Among 12 crystals that contain titanium, which one has a density of states near the Fermi level of 0.55 states/eV per atom? The tolerance is 0.03 states/eV per atom. Candidates are calculated one after another with PBE in VASP 6.6.1.

The table below gives the mean nearest-neighbour distance of each candidate, taken from earlier calculations.

\begin{tabular}{lrr}
\hline
candidate & structure & mean nearest-neighbour distance (Å) \\
\hline
TiCoNiSi6 & I4mm & 2.355 \\
Y2TiNiO6 & P4/mmm & 2.045 \\
TiNb3Mo2C3 & P3m1 & 2.153 \\
Ti4B3C & Pm & 2.045 \\
TiCo6W & P4/mmm & 2.523 \\
TiTaCu2 & Pmmm & 2.718 \\
Ti2Mo2CN & Imm2 & 2.038 \\
Ti3Sn & P6\_3/mmc & 2.916 \\
TiTa2WSi4 & Pmm2 & 2.627 \\
Ti6CoCu & P-6m2 & 2.686 \\
Zr3TiN4 & R-3m & 2.247 \\
TiAgRuW & P4mm & 2.692 \\
\hline
\end{tabular}

The choice of candidates follows a trend seen in earlier results for crystals that contain titanium. In these, a larger mean nearest-neighbour distance usually comes with a higher density of states near the Fermi level. The calculation for TiCo6W comes first. It yields 0.95 states/eV per atom. The target is lower than this result. A candidate with a smaller mean nearest-neighbour distance is therefore chosen. TiNb3Mo2C3, at 2.153 Å, gives 0.54 states/eV per atom. The tolerance is met by this crystal. The search took two runs in total.